Which of 11 crystals that contain gallium has an effective electron mass of 0.17 mₑ, within 0.01 mₑ? Candidates were calculated one at a time using rSCAN in GPAW 26.7.0. The crystal structures had been relaxed with PBE beforehand.

From earlier calculations, the minimum direct gap was available for every candidate:

```
candidate    structure  minimum direct gap (eV)
GaTlTeSe            C2                    0.674
Al2Ga2AsP3        Fmm2                    1.939
LiGaAsCl    I2_12_12_1                    1.428
GaCuAsBr    I2_12_12_1                    0.504
AlGaSbP           Pmm2                    0.652
AlGaInN3          P3m1                    1.114
Al2GaBN4            Pm                    4.139
AlGaBN3           P3m1                    3.772
GaCuAsCl    I2_12_12_1                    0.622
AlGaCu2Se4         I-4                    0.762
GaAgAsCl    I2_12_12_1                    1.020
```

Earlier results for crystals that contain gallium showed that those with a larger minimum direct gap mostly had a larger effective electron mass. This trend was used to choose the next candidate.

Run one was done for GaTlTeSe and gave 0.23 mₑ. Too high. The next candidate, GaCuAsBr, had a smaller minimum direct gap (0.504 eV) and gave 0.08 mₑ. Too low. The next candidate, AlGaSbP, had a larger minimum direct gap (0.652 eV) and gave 0.16 mₑ. The requirement was met, and no further crystals were examined.